Our target is a volume per atom of 11.463 Å³ for HfNbV2O8 (C2/m), with a tolerance of 0.020 Å³. The setting we vary is the biaxial strain in the (100) plane, and each run uses PET-OMat-S in UPET. The available settings are -1.2, 0, +1.2 and +2.4 %. Calculations at any other setting cannot be requested.

The first run, at 0 %, gives 11.577 Å³. So far the result is too high, and stretching a crystal usually gives it more volume. The search therefore moves to −1.2 %, on the side that corrects this, and obtains 11.465 Å³. That is close enough to 11.463 Å³ to fall within the tolerance, and the search stops after two runs.